The task is to find the biaxial strain in the (0001) plane at which the band gap of GaInSbP (R3m) reaches 0.300 eV, within 0.008 eV. We answer this with r2SCAN calculations in VASP 6.6.1. We did not relax the structures with the same method: that step was done with PBEsol. In this workflow the setting can take the values -1.5, -0.75, 0, +0.75 and +1.5 % and nothing in between.

We start at 0 % and obtain 0.401 eV. The value is too high. With only one run we cannot tell the direction, so we try −1.5 % next and get 0.470 eV.

The linear estimate from the last two runs is about +2.20 %, so the next run is at +1.5 %, the nearest available setting. It gives 0.302 eV. The result is within the tolerance, which ends the search.